The target is a formation energy of −0.64 eV/atom, within 0.10 eV/atom. The candidates are 10 crystals of four elements. They are calculated one after the other with TPSS in VASP 6.6.1.

The volume per atom of every candidate has been calculated before. These values appear in the table.

| candidate | volume per atom (Å³) |
|---|---|
| Sr2HfGeO6 (Fm-3m) | 12.6 |
| Mg2HfTiO6 (Fm-3m) | 12.3 |
| TiTaIrMo (F-43m) | 15.7 |
| GaInAsP (P3m1) | 24.8 |
| Nb2VCN2 (P-3m1) | 10.3 |
| Ni3PtSiPb (P3m1) | 14.2 |
| Sr2HfSnO6 (I4/m) | 13.6 |
| Li5ZrAs2N (P4/mmm) | 15.4 |
| GaInAsN (P3m1) | 18.9 |
| TaNb2CN2 (P-3m1) | 11.0 |

Among crystals of four elements, those with a larger volume per atom mostly have a higher formation energy. We use this trend to choose the next candidate.

The search begins with GaInAsP. The result is −0.22 eV/atom.

The result is above the target, so we pick a crystal with a smaller volume per atom. This is GaInAsN, with 18.9 Å³. It yields 0.22 eV/atom.

Contrary to the rule of thumb, GaInAsN moved the result away from the target. The volume per atom does not account for everything. More candidates follow. Since the result is too high, the next choice is TiTaIrMo, with a smaller volume per atom of 15.7 Å³. The calculation gives −0.58 eV/atom.

This is within the tolerance. The search is complete.